Which of 8 films with (0001) faces has an ionisation energy of 5.89 eV, within 0.08 eV? The ionisation energy is calculated for one candidate at a time, with PW91 in GPAW. The crystal structures were relaxed beforehand with a different method, PBE. We already have the band gap of each candidate from earlier calculations. They are listed below.

| candidate | crystal structure | film | band gap (eV) |
|---|---|---|---|
| Si15P2N18(0001) | – | 7 Å, P at the surface | 1.47 |
| Ga2O3(0001) | R-3c | 6.8 Å | 2.90 |
| Si3N4(0001) | P6_3/m | 4.4 Å | 1.24 |
| Si15Sb2N18(0001) | – | 7 Å, Sb at the surface | 1.47 |
| Si15As2N18(0001) | – | 7 Å, As at the surface | 1.15 |
| Y2O3(0001) | R-3c | 7.6 Å | 2.50 |
| Al2O3(0001) | R-3c | 8.8 Å | 4.68 |
| SiO2(0001) | P3_121 | 11.0 Å | 3.83 |

Earlier results for films with (0001) faces show that a larger band gap mostly goes with a higher ionisation energy. We use this to choose.

1. The calculation for Si15As2N18(0001) comes first. It gives an ionisation energy of 5.38 eV.
2. Below the target. The next candidate, Si15P2N18(0001), has a larger band gap of 1.47 eV. It gives 5.84 eV.

Result: Si15P2N18(0001), with 5.84 eV. This is close enough to 5.89 eV. In total, two runs were made.